Searching crystals of space group P3m1 that contain nitrogen for a chosen minimum direct gap

Which of 11 crystals of space group P3m1 that contain nitrogen has a minimum direct gap of 0.8 eV, within 0.1 eV? The minimum direct gap is calculated with PBEsol in VASP, one candidate at a time. Each candidate's volume per atom is already known from past calculations. The table gathers them in one place.

\begin{tabular}{lr}
\hline
candidate & volume per atom (Å³) \\
\hline
YAlB2N4 & 9.5 \\
GaSiCN & 10.8 \\
Al7BN8 & 9.9 \\
YAl4InN6 & 12.4 \\
HfCdN2 & 13.4 \\
ScGa2BN4 & 10.7 \\
Al2InBN4 & 10.5 \\
Y3Sc2GaN6 & 12.4 \\
MgGeN2 & 12.0 \\
ScGa2InN4 & 13.1 \\
Sc5In3N8 & 13.8 \\
\hline
\end{tabular}

For crystals of space group P3m1 that contain nitrogen, the volume per atom and the minimum direct gap tend to move in opposite directions. Earlier results show that a larger volume per atom mostly means a smaller minimum direct gap. The search follows that hint.

1. First up is ScGa2InN4, with a result of 1.1 eV.
2. The result is too high. The next pick is HfCdN2, with a larger volume per atom of 13.4 Å³. It returns 1.1 eV.
3. That is too high, so the next candidate should have a larger volume per atom. The choice is Sc5In3N8, whose volume per atom is 13.8 Å³. It gives 0.9 eV.

That result is close enough to the target of 0.8 eV. The search ends with this crystal.